Si2GeO6 (C222): finding the strain along [010] under uniaxial stress for a given band gap

Question: at which strain along [010] under uniaxial stress does the band gap of Si2GeO6 (C222) reach 6.349 eV, within 0.005 eV? Calculations with HSE06@PBE in GPAW 26.7.0 answer it. Before these calculations, the structures were relaxed with PBE. Only the following settings are available: 0, +1, +2 and +3 %.

At 0 %, the first run gives 6.405 eV. The first run used a setting at one end of the range. Its result was too high. Only settings on one side remain. The next run uses +1 % and gives 6.381 eV. A straight line through the last two runs reaches the target at about +2.3 %. The nearest available setting is +2 %. It gives 6.349 eV. The tolerance is met. The search stops here.